The biaxial strain in the (100) plane at which the volume per atom of AlGaIn2O6 (Cm) reaches 12.37 Å³, within 0.03 Å³, was determined by calculations with SevenNet-0 in SevenNet. Calculations are restricted to the settings -4.5, -3, -1.5 and 0 %, and no others can be run.

At 0 %, the first run gave 12.54 Å³. So far the value is too high. The next setting, -3 %, was picked on the side indicated by the fact that stretching a crystal usually gives it more volume, and it gave 12.19 Å³. A linear estimate from the last two runs puts the target at about -1.5 %, so the nearest setting available, -1.5 %, was used next. It gave 12.37 Å³. This agrees with the target of 12.37 Å³ within the tolerance. In total, three runs were made.